The task is to pick, from 10 crystals of space group P-6m2, one with a density of 3.33 g/cm³, allowing 0.40 g/cm³ either way. The density of each candidate is calculated with CHGNet 0.3.0 in the chgnet package, one at a time.

The mean atomic mass is already known for every candidate and is listed in the table below.

```
candidate  mean atomic mass (u)
HfWN2                        98
Nb5MoN6                      54
Y2Sc2Si3                     50
Al2CO                        20
V3GeS4O                      41
Fe2BiP                       88
ZnCd5O6                      60
Co4SiGe                      56
BaSrMn2O6                    43
HfTaN2                       97
```

For crystals of space group P-6m2, earlier results show that the mean atomic mass and the density mostly rise together, so that a higher mean atomic mass goes with a higher density. We used this trend to pick the next candidate. We begin the search with V3GeS4O and obtain a density of 3.90 g/cm³. This is too high, so we next take a crystal with a lower mean atomic mass: Al2CO, whose mean atomic mass is 20 u. It gives 3.17 g/cm³. This crystal fulfils the target of 3.33 g/cm³. It is the one we were looking for, found after two runs.